This entry tracks the search for the strain along [11-20] under uniaxial stress that brings the transverse strain of ZnHgSeS (R3m) to -0.637 %, within 0.070 %, using PBEsol calculations in VASP 6.6.1. The available runs cover -2, -1, +1 and +2 %, and nothing in between or beyond.

A first calculation at -1 % comes out at 0.340 %. The value so far is too high. Since a crystal that is stretched in one direction usually shrinks across it, the next setting to try is +2 %, which gives -0.682 %. That result is within the tolerance, which ends the search.